To find the crystal among 15 crystals of space group Pmm2 whose maximum zone-centre phonon frequency without LO shift is 391.7 cm⁻¹, within 20.0 cm⁻¹, the candidates were calculated one by one with UPET at the PET-MAD-S 1.6 level.

For each candidate, the mean atomic mass is already known, as shown in the table below.

```json
[
  {"candidate": "TaNb3Sb4", "mean atomic mass (u)": 118.34},
  {"candidate": "AlInAsP", "mean atomic mass (u)": 61.92},
  {"candidate": "TaWMo4P6", "mean atomic mass (u)": 77.87},
  {"candidate": "CdHg3Te3S", "mean atomic mass (u)": 141.13},
  {"candidate": "TiNbMo2Si4", "mean atomic mass (u)": 55.63},
  {"candidate": "Cu2AgPt", "mean atomic mass (u)": 107.51},
  {"candidate": "Cu3AsP", "mean atomic mass (u)": 59.31},
  {"candidate": "MgGa2GeN4", "mean atomic mass (u)": 36.55},
  {"candidate": "TiWGe2", "mean atomic mass (u)": 94.24},
  {"candidate": "AlGa3SbP3", "mean atomic mass (u)": 56.35},
  {"candidate": "KNaAgI3", "mean atomic mass (u)": 91.78},
  {"candidate": "Mg2Cd4Te5Se", "mean atomic mass (u)": 101.27},
  {"candidate": "GaIn7As4P4", "mean atomic mass (u)": 81.07},
  {"candidate": "MgInP2C2", "mean atomic mass (u)": 37.52},
  {"candidate": "ZrTi2TaSi4", "mean atomic mass (u)": 60.03}
]
```

Among crystals of space group Pmm2, previous results suggest that when the mean atomic mass is higher, the maximum zone-centre phonon frequency without LO shift is mostly lower, so this relation was used to select candidates.

The search begins with AlGa3SbP3, for which the calculation gives 430.6 cm⁻¹.

The value is above the target, so the search moves to a candidate with a higher mean atomic mass. This is ZrTi2TaSi4, whose mean atomic mass is 60.03 u, and it gives 401.8 cm⁻¹.

This is close enough to the target of 391.7 cm⁻¹, so this crystal is the one that was sought, found after two runs.